On the choice of biaxial strain in the (001) plane that gives HfPbO3 (I4/m) a desired band gap

The question here is at which biaxial strain in the (001) plane the band gap of HfPbO3 (I4/m) reaches 2.36 eV, within 0.01 eV, and calculations with PBEsol in GPAW are used to answer it. Only the settings 0, +1, +2 and +3 % are open to calculation, which means that the value in question has to be located within this fixed set.

We begin at 0 %, where the calculation gives 2.24 eV.

The search began at an end of the available settings, where the result proved too low. With every remaining option on the opposite side, the natural next step was +1 %, and it produced 2.28 eV.

The last two runs, joined by a straight line, suggest that the target is reached at about +3.0 %. We therefore take +3 %, the nearest setting, and obtain 2.36 eV.

That is close enough to 2.36 eV, so no further run is needed.

Taken together, the runs form the sequence set out in the following table.

| strain (%) | band gap (eV) |
|---|---|
| 0 | 2.24 |
| 1 | 2.28 |
| 3 | 2.36 |